The question was which of 13 crystals that contain nickel had a transverse speed of sound of 2.62 km/s, within 0.03 km/s. The transverse speed of sound was calculated with EAM in LAMMPS, one candidate at a time.

The mean nearest-neighbour distance of each candidate was known from earlier calculations and is listed in the following table.

| candidate | structure | mean nearest-neighbour distance (Å) |
|---|---|---|
| FeCoNi2 | Pmmm | 2.4908 |
| Ni7Au | Fm-3m | 2.5434 |
| Al2CoNi | P2_1 | 2.3833 |
| CoNiPd2 | Cmmm | 2.6368 |
| Zr2FeNi3 | R-3m | 2.5673 |
| Fe2Co5Ni | P4/mmm | 2.5062 |
| Fe3Co2Ni | P4/mmm | 2.4565 |
| Co3Ni4Pt | P2/m | 2.4793 |
| Fe2CoNi2 | Imm2 | 2.4985 |
| Fe2NiPt | I4/mmm | 2.5469 |
| Fe2CoNi | R3m | 2.5156 |
| CoNiCuPt | Pmmm | 2.5394 |
| AlCoNiPt | Pmm2 | 2.6198 |

Among crystals that contain nickel, a larger mean nearest-neighbour distance had mostly gone with a lower transverse speed of sound in earlier results. The choice of candidates followed this trend.

The search began with AlCoNiPt, which gave 2.08 km/s. This was too low, so a crystal with a smaller mean nearest-neighbour distance was taken next: CoNiCuPt, whose mean nearest-neighbour distance was 2.5394 Å. It gave 2.10 km/s. Too low a value led to Co3Ni4Pt, whose mean nearest-neighbour distance of 2.4793 Å was smaller. The calculation gave 2.49 km/s. A linear estimate from the last two results placed the target near a mean nearest-neighbour distance of 2.4593 Å. The closest remaining candidate was Fe3Co2Ni, with 2.4565 Å, which gave 2.66 km/s. The search concluded after four runs without identifying the crystal. The interval from 2.4565 Å to 2.4793 Å was where its mean nearest-neighbour distance should have fallen, as judged from the results and the rule that had directed the search. None of the untried candidates had a value in that range. The closest value recorded was 2.66 km/s, belonging to Fe3Co2Ni.